For Zn3Al2Pd3 (Pmm2), the pressure is sought at which the lattice parameter a comes to 4.168 Å, with a tolerance of 0.003 Å. The runs are PET-OMat-S calculations performed in UPET 0.3.1. Only the settings 0, 3, 6, 9 and 12 GPa are accessible to the calculations.

Starting at 0 GPa, the calculation returns 4.228 Å.

The current value is too high. It is known that pressure usually shortens the lattice parameters. The search therefore moves to 6 GPa, which yields 4.196 Å.

The straight line through the two most recent results meets the target at roughly 11.2 GPa. At 12 GPa, the nearest setting that can be used, the calculation gives 4.166 Å.

The target, 4.168 Å, is thus reached within the tolerance after three runs.